Here we search among 13 crystals of two elements for a density of 1.87 g/cm³. A result within 0.20 g/cm³ counts as a match. We calculate the candidates one after another with MACE-MPA-0+D3(BJ) in MACE 0.3.16. To guide the search, we can use the mean atomic mass, which is known for all candidates. Here it is:

```
candidate	structure	mean atomic mass (u)
SiC	wurtzite	20
SiO2	P4_2/mnm	20
InSe	P-6m2	97
CdSe	wurtzite	96
HfS2	Pca2_1	81
NbCl4	C2/m	47
GaO	I4/mmm	43
PS2	C2/m	32
KCl	rock salt	37
SnO2	Fd-3m	50
SnC	P6_3mc	65
TeI	P-1	127
Zn3P2	P4_2/nmc	52
```

Earlier results for crystals of two elements show that those with a higher mean atomic mass mostly have a higher density as well. We can use this to guide our choice among the candidates.

The first candidate is SnO2. Its density comes out as 2.80 g/cm³.

To bring the value down, a crystal with a lower mean atomic mass is needed. KCl, with a mean atomic mass of 37 u, gives 2.00 g/cm³.

This matches the target of 1.87 g/cm³, so this crystal is the one we were looking for. The search took two runs.